To find a net spin moment per atom of 1.414 μB within 0.060 μB among 10 crystals that contain germanium, the candidates are calculated one by one with PBE+U in VASP 6.6.1.

Earlier calculations provide the volume per atom for all candidates. These values are collected below.

```
candidate,structure,volume per atom (Å³)
SrNiGeO4,Pnma,14.3
CaCrGeO5,C2/c,12.2
Gd5Ge2B8,P4/mbm,14.8
EuZn2GaGe,P4/nmm,20.3
Mn3GeO5,P-42_1m,12.8
Zn3FeGe2O8,P2_1/c,11.7
LiCrGe2O6,C2/c,11.6
EuPdRhGe2,P4/nmm,19.4
GdFe2Ru2Ge2,Pnnm,15.6
Li2MnGeO5,P4/nmm,10.8
```

For crystals that contain germanium, earlier results indicate that the volume per atom and the net spin moment per atom mostly rise together: a larger volume per atom tends to accompany a larger net spin moment per atom. The choice of candidates follows this.

The search starts with Mn3GeO5, whose net spin moment per atom comes out as 0.000 μB.

This result is too low, so the next candidate has a larger volume per atom: EuPdRhGe2, with 19.4 Å³. It gives 1.413 μB.

This crystal fulfils the condition, which concludes the search.